## Finding a crystal with a target volume per atom among crystals of the NiAs type

We screen 10 crystals of the NiAs type for a volume per atom of 9.70 Å³, allowing 0.50 Å³, with sequential PBEsol calculations in CP2K 2026.2. For every candidate, the mean atomic mass is already known and appears in the table below.

| candidate | mean atomic mass (u) |
|---|---|
| TiTe | 87.7 |
| ZnS | 48.7 |
| AlN | 20.5 |
| NbN | 53.5 |
| ZrTe | 109.4 |
| PtSb | 158.4 |
| TiSn | 83.3 |
| PdS | 69.2 |
| GaN | 41.9 |
| HfTe | 153.0 |

For crystals of the NiAs type, a higher mean atomic mass mostly goes with a larger volume per atom in earlier results. We use this trend to choose the next candidate. ZnS comes first, with a calculated volume per atom of 16.11 Å³. To bring the value down, we move to AlN, which has a lower mean atomic mass (20.5 u). Its result is 8.58 Å³. This is too low, so we turn to a crystal with a higher mean atomic mass: GaN, with a mean atomic mass of 41.9 u, gives 9.79 Å³. This crystal fulfils the criterion, which concludes the search.